## Solving for biaxial strain in the (0001) plane at a prescribed mean nearest-neighbour distance of LaYO3 (P3m1)

Target: a mean nearest-neighbour distance of 2.2937 Å within 0.0009 Å for LaYO3 (P3m1). Variable: biaxial strain in the (0001) plane. Calculations: PBEsol, GPAW 26.7.0. Runs can be made only at -3.6, -2.4, -1.2 and 0 %.

First result, at 0 %, is 2.3049 Å. Result so far: too high. Known relation: stretching a crystal usually moves its atoms apart. Next setting accordingly: -1.2 %. Value: 2.3016 Å.

Estimate (straight line, last two runs): -4.1 %. Available setting closest to it: -3.6 %, with 2.2864 Å. The last two runs, joined by a straight line, put the target near -2.4 %. Run at -2.4 %, the closest available: 2.2933 Å. This is within the tolerance, and the search ends.